### Locating the pressure at which VC (rock salt) attains a given mean nearest-neighbour distance

For VC (rock salt), the pressure is sought at which the mean nearest-neighbour distance equals 2.041 Å to within 0.001 Å. The calculations employ PBEsol and were run in GPAW 26.7.0. The available settings are limited to 0, 3, 6 and 12 GPa, and calculations at intermediate values are not possible.

The initial run was made at 0 GPa and produced 2.065 Å. Because pressure usually brings the atoms closer together, a value that is too high indicates which side of the range to pursue. The run at 3 GPa was chosen on that basis and yields 2.058 Å. A straight line through the last two runs reaches the target at about 10.3 GPa. The nearest available setting is 12 GPa, which gave 2.041 Å. This value agrees with the target of 2.041 Å within the tolerance, and the search ends here.